Control of lattice parameter a in GaN (wurtzite) by share of Ga replaced by Al

We determine, with PBEsol calculations in VASP, the share of Ga replaced by Al that brings the lattice parameter a of GaN (wurtzite) to 3.183 Å within 0.003 Å. The available settings are limited to 0, 33.3, 66.7, 83.3 and 100 %.

At 66.7 %, the first run yields 3.133 Å. This falls short of the target. A second run at 83.3 % is needed to find the direction, and it gives 3.123 Å. The change took the value away from the target, so 33.3 % is tried next, with 3.156 Å. Moving further in the same direction, to 0 %, gives 3.181 Å. The target value 3.183 Å is reached within the tolerance, which ends the search.